**Selecting among crystals that contain oxygen by density**

This search covered 11 crystals that contain oxygen and sought a density of 9.076 g/cm³, within 0.200 g/cm³. Each candidate was calculated individually with PBEsol using GPAW 26.7.0.

The previously known mean atomic mass of the candidates is tabulated below.

| candidate | mean atomic mass (u) |
|---|---|
| Sr2NbAlO6 (P4/mmm) | 39.11 |
| MnRh2O4 (spinel) | 46.39 |
| ZrGe2O6 (C222) | 36.94 |
| CaZrSeO2 (P4/mmm) | 48.45 |
| InAuO (P-42m) | 109.26 |
| Ba2SnPbO6 (P4/mmm) | 69.66 |
| LuScSi2O7 (C2) | 35.28 |
| VO (rock salt) | 33.47 |
| MgFeO2 (R-3m) | 28.04 |
| SiGeO4 (P321) | 27.45 |
| Ba3Ru2PbO9 (P-3m1) | 64.35 |

The selection relied on a trend observed earlier for crystals that contain oxygen: where the mean atomic mass was higher, the density was mostly higher as well. For Ba2SnPbO6, calculated first, the density came out as 7.794 g/cm³. To raise the result, we selected InAuO, whose mean atomic mass of 109.26 u was higher, and obtained 9.160 g/cm³. This crystal was therefore identified as the one sought, and the search ended after two runs.